To find the biaxial strain in the (001) plane at which SiGeO4 (C2) had a density of 2.990 g/cm³, within 0.010 g/cm³, a series of PBE calculations was run in the unnamed code. The calculations were restricted to the settings -3.6, -2.4, -1.2 and 0 %, and no other values were accessible.

Starting at 0 %, the first result was 2.826 g/cm³. At this stage the result was too low. It is known that stretching a crystal usually lowers its density, so the search moved to −2.4 %. There the value was 2.949 g/cm³. Drawing a straight line through the last two results placed the target near −3.2 %. The closest setting available was −3.6 %, and it gave 3.013 g/cm³. The target of 2.990 g/cm³ lay between the results for −3.6 % and −2.4 %, which were neighbouring settings, but neither result was within the tolerance. The closer of the two was −3.6 %, with 3.013 g/cm³. A straight line between the two results reached the target at about −3.2 %.